## Which of the crystals of space group I-4m2 has the wanted density?

Among 8 crystals of space group I-4m2, which one reaches a density of 6.923 g/cm³ within 0.100 g/cm³? The density is calculated for a single candidate at a time, using WC in SIESTA 5.4.2.

The table below lists the known mean atomic mass of each candidate.

```
candidate    mean atomic mass (u)
SiGe                         50.4
InAgAu2                     154.2
Hg5Se4S                     135.1
GeBi2Te2Se2                 129.1
Ga2AgAsSe2                   80.0
In2AgAsSe2                   95.1
CaMnFeP2                     42.6
Al2AgAsSe2                   65.8
```

Within crystals of space group I-4m2, earlier results show the mean atomic masses and densities mostly rising together, with a higher mean atomic mass usually meaning a higher density. This is what guides our choice.

Starting with CaMnFeP2, we get 4.965 g/cm³.

That is too low, so next comes a crystal with a higher mean atomic mass: Al2AgAsSe2, whose mean atomic mass is 65.8 u. It gives 4.508 g/cm³.

With Al2AgAsSe2, the result went away from the target, contrary to the rule of thumb. Clearly the mean atomic mass is not the whole story, but we continue. To bring the result up, we choose In2AgAsSe2, whose mean atomic mass is higher at 95.1 u. The calculation gives 5.582 g/cm³.

The straight line through the last two results meets the target at a mean atomic mass of about 131.7 u, so GeBi2Te2Se2, with 129.1 u, comes next. It gives 6.976 g/cm³.

The value agrees with the target within the tolerance, and the search is complete after four runs.